## Matching a desired density among crystals that contain aluminium

This search aims to find which of 9 crystals that contain aluminium reaches a density of 2.2 g/cm³, to within 0.1 g/cm³. The calculations use CHGNet 0.3.0 in the chgnet package, one crystal after another.

The following table gives the known mean atomic mass for every candidate.

```
candidate           mean atomic mass (u)
AlBP2 (P-4m2)                      24.93
LiAl3 (Cu3Au type)                 21.97
Al2GaSb2As (Imm2)                  73.69
ScTiAlBiO6 (R3)                    42.48
AlGa3P4 (Pmm2)                     45.01
Al3NiPt (P3m1)                     66.94
ScAl3O6 (Cm)                       22.19
AlIn3P4 (Cm)                       61.92
Al2S3 (R-3)                        30.03
```

Among crystals that contain aluminium, the mean atomic mass and the density tend to rise together in earlier results, so a higher mean atomic mass points to a higher density. This helps decide where to look.

First in line is AlIn3P4, with a calculated density of 4.2 g/cm³.

Being too high, the result points towards a lower mean atomic mass, so ScTiAlBiO6 is tried next. Its mean atomic mass is 42.48 u, and it yields 6.0 g/cm³.

With ScTiAlBiO6, the value went the wrong way, which shows that the mean atomic mass is not the only thing that matters. Even so, the search carries on. Since the value is above the target, the search moves to a crystal with a lower mean atomic mass, namely LiAl3 (21.97 u), which gives 2.2 g/cm³.

The result sits close enough to the target to settle the matter, and the search ends with this crystal after three runs.